Here we want to know what biaxial strain in the (0001) plane brings the volume per atom of MgCdTeS (P3m1) to 29.175 Å³, within a tolerance of 0.070 Å³. Each step is a calculation with PW91 using SIESTA. Keep in mind that runs can only be done at the following settings: -3.6, -2.4, -1.2 and 0 %.

As a first run, we take 0 %. This gives 30.049 Å³. So far the value is too high. Since stretching a crystal usually gives it more volume, the next setting should lie on the side this points to, so we try -1.2 %. It gives 29.619 Å³.

Next, we draw a straight line through the last two points. It meets the target near -2.4 %, so we run at -2.4 %, the closest setting, and get 29.183 Å³. We are now within the tolerance, which ends the search after three runs.